**A target lattice parameter a among crystals with the spinel structure**

Aim: among 13 crystals with the spinel structure, find one with a lattice parameter a of 11.504 Å, within 0.100 Å. Candidates are calculated one by one with PBE in VASP 6.6.1.

Known mean atomic mass of the candidates:

| candidate | mean atomic mass (u) |
|---|---|
| ZnFe2Se4 | 70.4 |
| AlNi2O4 | 29.8 |
| ZnIn2O4 | 51.3 |
| Mn2ZnTe4 | 98.0 |
| MnCr2O4 | 31.8 |
| CaLu2S4 | 74.0 |
| MgFe2O4 | 28.6 |
| MgCr2Se4 | 63.5 |
| HgAl2Se4 | 81.5 |
| Mn2ZnSe4 | 70.2 |
| MgNi2O4 | 29.4 |
| Cr2CuO4 | 33.1 |
| CaY2S4 | 49.4 |

The choice is guided by earlier results for crystals with the spinel structure: a higher mean atomic mass has mostly come with a larger lattice parameter a. Starting with Mn2ZnSe4, the calculated lattice parameter a is 10.687 Å. To go up, the next choice is HgAl2Se4, whose mean atomic mass of 81.5 u is higher. It gives 11.000 Å. The result is too low. Next comes Mn2ZnTe4, whose mean atomic mass is higher (98.0 u). It gives 11.520 Å. This is the crystal that was wanted, and the search ends.